## Control of the pressure of GaCuSe2 (chalcopyrite) by the isotropic strain

For GaCuSe2 (chalcopyrite), the isotropic strain is sought at which the pressure comes to 2.9 GPa within 0.3 GPa. The runs use PBE in the unnamed plane-wave code. Calculations are available only at the following settings: -3, -2.25, -1.5 and -0.75 %.

The run at -3 % comes first and gives 6.9 GPa. Because compressing the lattice raises the pressure and the value so far is too high, -1.5 % is the setting to try next. It gives 3.0 GPa. The value falls inside the tolerance around the target, 2.9 GPa, and the search ends.